The task in this entry is to find, among 11 crystals that contain iodine, one whose effective electron mass is 0.37 mₑ within 0.02 mₑ. Each candidate is calculated separately with PBEsol in CP2K. Before these calculations I relaxed the crystal structures with a different method, r2SCAN.

Earlier calculations give the following values of band gap for the candidates.

| candidate | band gap (eV) |
|---|---|
| GaI3O9 (P6_3) | 3.22 |
| AlGaI6O18 (P3) | 3.21 |
| Rb2Au2ICl5 (P1) | 0.55 |
| Cs2TeICl5 (I4mm) | 2.16 |
| CsBaI3 (Pnma) | 3.50 |
| Rb2Au2I5Cl (Cm) | 0.64 |
| Cs2TeI4Cl2 (I4/mmm) | 1.38 |
| Rb2Au2I3Cl3 (P1) | 0.37 |
| RbAuI3 (C2/m) | 0.70 |
| AlI3O9 (P6_3) | 3.23 |
| Cs2TeI3Cl3 (Fmm2) | 1.61 |

Among crystals that contain iodine, a larger band gap has mostly gone with a larger effective electron mass in earlier results. I let this guide which candidate to try.

1. The first candidate is Rb2Au2I3Cl3, and its effective electron mass comes out as 0.15 mₑ.
2. That is too low, so I turn to a crystal with a larger band gap: Cs2TeI4Cl2, whose band gap is 1.38 eV. It gives 0.37 mₑ.

This crystal fits 0.37 mₑ, and it ends the search after two runs.